A target band gap among crystals of space group P4/mmm that contain chlorine

Using LDA in GPAW 26.7.0, we work through 12 crystals of space group P4/mmm that contain chlorine, one at a time, in search of a band gap of 1.6 eV within 0.2 eV. For the structures, we rely on a prior relaxation with PBE.

We start from the known mean atomic mass of the candidates, listed below.

| candidate | mean atomic mass (u) |
|---|---|
| K2ReCl2F4 | 46 |
| Cs3K2Cl5 | 65 |
| LuY2ClO4 | 57 |
| Cs3Tl2Cl5 | 98 |
| Cs3Na2Cl5 | 62 |
| CsBaI2Cl | 112 |
| Cs3Rb2Cl5 | 75 |
| K2WCl2F4 | 45 |
| Ca6SbPCl6 | 43 |
| Ca6BiPCl6 | 50 |
| NaSnBr2Cl | 67 |
| Cs3Ag2Cl5 | 79 |

For crystals of space group P4/mmm that contain chlorine, earlier results link a higher mean atomic mass to a mostly larger band gap, and the search relies on this link.

1. Our first calculation, for Cs3Na2Cl5, gives a band gap of 4.0 eV.
2. This is too high, so we turn to a crystal with a lower mean atomic mass: K2WCl2F4, with 45 u, which gives 0.0 eV.
3. Drawing a straight line through the two latest results, we expect the target at a mean atomic mass of about 52 u. We take Ca6BiPCl6, at 50 u the closest left, and obtain 1.6 eV.

The result for Ca6BiPCl6, 1.6 eV, satisfies the target of 1.6 eV, so the search stops after three runs.